The goal is a volume per atom of 13.31 Å³ for KZnF3 (cubic perovskite), give or take 0.01 Å³. The question is what biaxial strain in the (001) plane gets there. We use PBEsol calculations in SIESTA 5.4.2 to find out. Runs were possible at a fixed set of settings only. These were -0.5, 0, +0.5 and +1 %.

We start at 0 %. The result is 13.40 Å³. The search tries -0.5 % next and gets 13.31 Å³. The reason for this choice is simple. The value was too high, and stretching a crystal usually gives it more volume. The value is within the tolerance. No further runs are needed.